Which of 11 films that contain lead has an ionisation energy of 5.131 eV, within 0.050 eV? We calculate the ionisation energy one candidate at a time with PBEsol in GPAW. All crystals entered the calculations in structures previously relaxed with r2SCAN. The table lists the band gap for each candidate, taken from earlier calculations.

```
candidate        crystal structure    film  band gap (eV)
PbO2(001)                   rutile   3.4 Å           1.26
HgPbS2(11-20)                  R3m   4.1 Å           1.79
MgPb2Te2Se(110)               I4mm  12.6 Å           0.53
PbSO3(010)                  P2_1/m   8.0 Å           2.33
Pb4TeSe2S(001)                C2/m  21.3 Å           0.63
PbSnS2(010)                   Amm2   4.1 Å           1.32
PbHBrO(100)                   Pnma   3.6 Å           2.64
Pb2TeS(11-20)                 R-3m   8.9 Å           1.11
Pb3Se2S(010)                  Immm   6.0 Å           1.38
GePb2C(11-20)                  R3m   4.0 Å           0.47
Pb2SeS(110)                 P4/mmm  12.0 Å           1.18
```

Earlier results for films that contain lead show that those with a larger band gap mostly have a higher ionisation energy. This guides the choice of candidates.

The calculation for PbHBrO(100), the first candidate, yields an ionisation energy of 5.662 eV. To bring the value down, the next candidate has a smaller band gap. This is PbSO3(010) at 2.33 eV, giving 5.629 eV. This is too high, so the next candidate has a smaller band gap: HgPbS2(11-20), with 1.79 eV. It gives 5.154 eV. The result is close enough to 5.131 eV, and this crystal completes the search.